Finding the biaxial strain in the (001) plane that gives PbSe (rock salt) a target in-plane stress

The question here is at which biaxial strain in the (001) plane the in-plane stress of PbSe (rock salt) reaches 1.1 GPa, within 0.2 GPa. We answer it with r2SCAN calculations in VASP. Only the following settings are available for runs: -1.6, -0.8, +0.8 and +1.6 %.

Running at -1.6 % first, we obtain -2.5 GPa.

The current result is too low. It is known that more stretching needs more tensile stress, so the search continues with -0.8 %. This gives -1.2 GPa.

The last two results, joined by a straight line, point to about +0.62 %. Running at the nearest available setting, +0.8 %, gives 1.1 GPa.

Since the value is within the tolerance, the workflow stops at this point.